The target is a mean nearest-neighbour distance of 2.5399 Å for ZrHfS4 (P-3m1), with a tolerance of 0.0010 Å. The biaxial strain in the (0001) plane is varied between runs, each calculated with PBE+D3(BJ) in VASP. At settings other than -1.6, -0.8, 0, +0.8 and +1.6 %, no runs could be done.

The calculation at +1.6 % serves as a starting point and gives 2.5584 Å. The current result is too high, and stretching a crystal usually moves its atoms apart. This fixes the side on which the next setting is chosen. At 0 % the calculation gives 2.5463 Å. A straight line fitted through the two latest points meets the target near -0.85 %. The closest setting available, -0.8 %, yields 2.5401 Å. This result is close enough to the target of 2.5399 Å, so the search stops here, after three runs in total.